Question: which of 12 crystals that contain silver has an elastic constant C33 of 104.3 GPa, within 8.0 GPa? We calculate the elastic constant C33 with PET-OMat-S in UPET 0.3.1, one candidate at a time. Known formation energies of the candidates, from earlier calculations:

```
candidate,formation energy (eV/atom)
Ni3AgN (Pm-3m),-0.001
AlAgHg2S4 (I-42m),-0.444
Nb2Cu3Ag (R-3m),0.239
Li2Ag (P6/mmm),-0.181
Co3NiCu8Ag4 (P3m1),0.209
Ni2AgRh (P3m1),0.197
Al2CuAg2 (R3m),-0.033
Co2Cu2Ag (R-3m),0.163
Y4InAgHg2 (R-3m),-0.467
NiAg (WC type),0.283
CoCuAg (P3m1),0.279
La2AgAuSb4 (P-4m2),-0.762
```

In earlier results for crystals that contain silver, formation energy and elastic constant C33 mostly rise together: a higher formation energy, a higher elastic constant C33. That tells us where to look.

Ni3AgN first. Its elastic constant C33 is 289.6 GPa. Too high, so we go to a lower formation energy: La2AgAuSb4 (−0.762 eV/atom), which gives 76.7 GPa. The result is below the target, so we move to a higher formation energy. Y4InAgHg2 has −0.467 eV/atom and gives 100.8 GPa. So this is the crystal we were looking for.